## Screening crystals that contain tin for a chosen mean nearest-neighbour distance

Question: which of the 13 crystals that contain tin has a mean nearest-neighbour distance of 3.04 Å, within 0.04 Å? I calculate the mean nearest-neighbour distance with PET-MAD-S 1.6 in UPET 0.3.1, one candidate at a time. Known mean atomic mass of each candidate:

```
candidate,structure,mean atomic mass (u)
Si6GeSn3,R3m,59.73
Ni3Sn2,Pnma,82.70
Ge3Sn3N8,R3,49.01
Ba3TiSn2O9,P-3m1,56.08
Hf3SnO8,P3m1,65.18
Ti12In2TlSn,P-6m2,70.45
Ag3Pd3Sn2,Pmm2,110.04
Ge3Sn3P5N3,P-6,55.07
SiSnPb2P4,I-4,85.64
SiGe4Sn3,P-43m,84.34
Cs2GeSnBr6,P4/mmm,93.66
SnC,P3m1,65.36
NaSn,P4/mmm,70.85
```

For crystals that contain tin, earlier results suggest that the mean nearest-neighbour distance is mostly larger where the mean atomic mass is higher. I pick candidates on that basis. Run 1 is Ba3TiSn2O9, giving 2.19 Å. Below target, so I go to Cs2GeSnBr6, with a higher mean atomic mass of 93.66 u, and get 3.03 Å. This crystal meets the target of 3.04 Å, and the search is over.